So, for Zn2SeS (P-4m2): which share of Zn replaced by Mg brings its band gap to 2.74 eV, to within 0.06 eV? We'll work it out with PBEsol, using GPAW. The runs are limited to 0, 25, 50, 75 and 100 %, with nothing in between.

First try: 0 %, which gives 1.55 eV. Here the first run already used the outermost setting and landed too low. With only one side left to try, we take 25 %, and the result is 1.78 eV. The last step went the right way but not far enough, so we go further, to 50 %. That gives 2.14 eV. From a straight line through the last two runs, the target should be around 92 %. We run at 100 %, the nearest available setting, and get 2.71 eV. That lands inside the tolerance around the target of 2.74 eV, so we stop.